## Locating the biaxial strain in the (0001) plane at which SiO2 (P3_221) attains a given maximum zone-centre phonon frequency without LO shift

At which biaxial strain in the (0001) plane does the maximum zone-centre phonon frequency without LO shift of SiO2 (P3_221) come to 1143 cm⁻¹, within 1 cm⁻¹? This was determined from PBEsol calculations performed in VASP. Runs are available at -1, 0, +1 and +2 % and at no other settings.

We began at 0 %, which yielded 1140 cm⁻¹. The result lies below the target. To establish the trend, a second point was calculated at +1 %, giving 1143 cm⁻¹. With this value inside the tolerance, the search was concluded.